I looked for the share of Sn replaced by Si at which the density of Sn4Se7S (C2) reaches 4.2 g/cm³, within 0.1 g/cm³, by calculating it with r2SCAN in the unnamed plane-wave code. Only 0, 25, 50, 75 and 100 % can be used as settings.

The first run, at 100 %, gives 3.7 g/cm³.

The value from the first run, taken at an end of the range, was too low. The settings left to try all lie on the same side of it. Of these, 50 % is next, with a result of 4.2 g/cm³.

The value is within the tolerance, so the search was complete after two runs.